The aim is to find the pressure that gives Zr2Fe2AsI (R3m) a minimum direct gap of 1.03 eV, within 0.02 eV. This is worked out with a series of calculations using PBE in GPAW 26.7.0. The possible settings are 0, 2.5, 5 and 10 GPa. Runs at other values are not an option.

A first calculation at 0 GPa yields 0.57 eV. The opening run sat at one end of the range of settings, and its value was too low. With only one direction left to explore, we move to 5 GPa, which produces 0.81 eV. Drawing a straight line through the last two results puts the target near 9.6 GPa. We take 10 GPa, the closest setting on offer, and get 1.03 eV. This is close enough to the target of 1.03 eV, and the search stops.